Question: at which pressure does the minimum direct gap of CsF (rock salt) reach 7.63 eV, within 0.01 eV? Calculations with HSE06@PBE in GPAW are used to answer it. The crystal structures had been relaxed with PBEsol before these calculations. Only the following settings can be checked: 0, 1, 2 and 3 GPa.

A first calculation at 3 GPa returns 7.50 eV. Run one was made at the end of the range and returned too low a value. That leaves settings on one side only. 1 GPa comes next and gives 7.63 eV. That is within tolerance of the target, so the search stops here.